For TiSiO4 (P2), we are looking for the share of Ti replaced by Zr that gives a formation energy of -3.04 eV/atom within 0.01 eV/atom. Each run is a PBEsol calculation in Quantum ESPRESSO 7.5. The available settings are 0, 33.3, 66.7 and 100 %, and nothing in between can be run.

The first run, at 33.3 %, gives -2.98 eV/atom.

Since the value is too high and one run can't show the direction, we checked 0 % as well, which gives -2.95 eV/atom.

Following a straight line through the last two runs, the target should be near 100 %. At 100 %, the nearest setting available, we get -3.04 eV/atom.

We are now within the tolerance of the target, so no further runs are needed. In total the search took three runs.